Which of 13 crystals that contain zirconium has a minimum direct gap of 1.1 eV, within 0.2 eV? The minimum direct gap is computed one candidate at a time with PBE in SIESTA 5.4.2. Earlier calculations give the mean nearest-neighbour distance of each candidate:

```
candidate        structure  mean nearest-neighbour distance (Å)
ZrTiS4               P-4m2                                 2.50
Sr2ZrHfO6             I4/m                                 2.20
Ba2ZrTiO6            Fm-3m                                 2.20
ZrPtSi        half-Heusler                                 2.66
Li8ZrO6                R-3                                 1.96
ZrO2              I4_1/amd                                 2.08
ZrHfO4                R-3m                                 2.21
ZrTi2Pb3O9              Pm                                 2.04
ZrHfO4               I-4m2                                 2.08
SrZrO3              P4/mbm                                 2.21
CaZr2PbO6             P4mm                                 2.14
ZrHfSe4               Pmmn                                 2.69
Cs2Zr2Au2PN3          Fmm2                                 2.29
```

Among crystals that contain zirconium, those with a larger mean nearest-neighbour distance have mostly had a smaller minimum direct gap in earlier results. That guides which candidate to try.

The first candidate is Ba2ZrTiO6, with a minimum direct gap of 2.3 eV.

Since the value is too high, the next candidate is Cs2Zr2Au2PN3, whose mean nearest-neighbour distance is larger (2.29 Å). Result: 1.0 eV.

It matches 1.1 eV, which ends the search after two runs.